The runs below seek the pressure at which ScInSi2O7 (C2) has an effective hole mass of 2.154 mₑ, within 0.009 mₑ. All of them were carried out with PBEsol in Quantum ESPRESSO 7.5. Runs can be carried out at 0, 3, 6 and 12 GPa and at no other settings.

At 0 GPa, the starting point, the calculation yields 2.252 mₑ.

The search began at one end of the settings, where the result turned out too high. Only one direction was left open after that, and the following run, at 6 GPa, gave 2.158 mₑ. That result lies close enough to the target of 2.154 mₑ, and no further runs were needed.